At which share of Ga replaced by In does the density of GaAlP2 (R3m) reach 3.25 g/cm³, within 0.02 g/cm³? This section answers the question with PET-OMat-S+D3(BJ) calculations in UPET 0.3.1. Calculations are available only at 0, 33.3, 66.7 and 100 %.

The first run, at 100 %, gives 3.72 g/cm³. A value that is too high at the extreme setting of the range leaves only one direction open. The search continued with 66.7 % and obtained 3.59 g/cm³.

Moving further in the same direction, to 33.3 %, gives 3.43 g/cm³. The last step went in the right direction but not far enough, so the next run is made further on, at 0 %. It gives 3.26 g/cm³. The value falls within the tolerance, which ends the search after four runs.